## Search over pressure for a target elastic constant C11 in KI (rock salt)

This search aimed to find the pressure that brings the elastic constant C11 of KI (rock salt) to 65.96 GPa, within 2.00 GPa. All runs used PBEsol in VASP. Runs were only possible at 0, 1, 2, 3 and 4 GPa.

The first run, at 0 GPa, gave 29.64 GPa. After the first run at the end of the range gave too low a value, the only settings left were on one side of it. We ran 1 GPa next. The result was 41.98 GPa. A linear estimate from the last two runs gave about 2.9 GPa. At 3 GPa, the nearest available setting, the result was 64.66 GPa. The value was within the tolerance, so we stopped after three runs.